# Screening crystals that contain zinc for their effective electron mass

Which of 16 crystals that contain zinc has an effective electron mass of 0.46 mₑ, within 0.02 mₑ? To find out, the effective electron mass is calculated with PBEsol in the unnamed code for one candidate at a time. The following table gives the band gap for each candidate. All values come from earlier calculations.

| candidate | band gap (eV) |
|---|---|
| Zn6Te5Se (P-4m2) | 1.1 |
| ZnCd2Te3 (C2) | 0.8 |
| Zn6TeSe3S2 (P2) | 0.5 |
| MgZn3CdO5 (Cm) | 0.7 |
| ZnSiO3 (Pbcm) | 3.5 |
| ZnBeTe2 (I-42d) | 1.9 |
| ZnSi2GeO7 (C2) | 3.6 |
| Mg2Zn3CdO6 (P31m) | 1.2 |
| TiZnN2 (P3m1) | 1.0 |
| MgZn7O8 (Amm2) | 0.9 |
| Zn5Se2S3 (R3m) | 1.5 |
| ZnBe2Cd3O6 (P1) | 0.7 |
| Mg3Zn3SeS5 (P3m1) | 1.8 |
| Zn5Te4Se (R3m) | 0.7 |
| ZnPbSeS (R3m) | 0.8 |
| Zn5CdTe5Se (P3m1) | 0.4 |

To guide the choice, we rely on earlier results for crystals that contain zinc: in these, a larger band gap is mostly found together with a larger effective electron mass. We begin with ZnCd2Te3, whose effective electron mass comes out at 0.06 mₑ. We are below the target, so a crystal with a larger band gap comes next. For ZnBeTe2, with 1.9 eV, the value is 0.34 mₑ. The result lies below the target, and we therefore turn to a crystal with a larger band gap: ZnSiO3, whose band gap is 3.5 eV. It gives 0.46 mₑ. This is close enough to the target of 0.46 mₑ, so this is the crystal we set out to find.